The task was to find the pressure that brought the volume per atom of HgS (rock salt) to 19.689 Å³, within 0.100 Å³. Calculations were done with PET-OMat-S in UPET. The search was limited to the settings for which runs were possible, namely 0, 2, 4, 6 and 8 GPa.

We started at 2 GPa, which gave 21.057 Å³.

Because pressure lowers the volume per atom, and the value so far was too high, we moved to 4 GPa. It gave 20.556 Å³.

A linear estimate from the last two runs put the target near 7.5 GPa, so we ran at 8 GPa, the closest setting available. It gave 19.684 Å³.

This was within the tolerance, and the search ended after three runs.

The runs are listed below in the order in which they were done.

```
pressure (GPa)	volume per atom (Å³)
2	21.057
4	20.556
8	19.684
```